## Screening crystals of four elements by formation energy

Here I try to find, out of 10 crystals of four elements, one whose formation energy is -1.429 eV/atom within 0.070 eV/atom. Each candidate is calculated separately with LDA in VASP 6.6.1.

Each candidate's mean atomic mass is known beforehand and appears below.

| candidate | mean atomic mass (u) |
|---|---|
| MnAgPtSn (F-43m) | 119.15 |
| Sr2SnPbO6 (P4/mmm) | 59.71 |
| YSc6InN8 (Pm) | 36.59 |
| Ti4CdSnC2 (P-6m2) | 55.83 |
| CoNi2PdGe4 (Pm) | 71.66 |
| CaY4CdSe8 (F-43m) | 81.42 |
| Hf3V2CN4 (R-3m) | 70.54 |
| Zr2NiPtSi4 (Pm) | 68.57 |
| ZnCd3Te2Se2 (P3m1) | 101.97 |
| LaAl2BiO6 (Imm2) | 49.78 |

For crystals of four elements, a higher mean atomic mass has mostly gone with a higher formation energy in earlier results, and this guided my choice. I start with Zr2NiPtSi4, whose formation energy comes out at -0.653 eV/atom. That is too high, so I take a crystal with a lower mean atomic mass next: LaAl2BiO6, with 49.78 u. It gives -3.144 eV/atom. The last two results, joined by a straight line, suggest a mean atomic mass of about 62.72 u. I take Sr2SnPbO6 (59.71 u) as the nearest candidate left and get -2.269 eV/atom. The search ends here with no match. Judging by what I have computed and by the rule I followed, the mean atomic mass should lie between 59.71 u and 68.57 u. Among the candidates I have not yet tried, none lies there. Of all the crystals I did compute, Zr2NiPtSi4 came closest, with -0.653 eV/atom.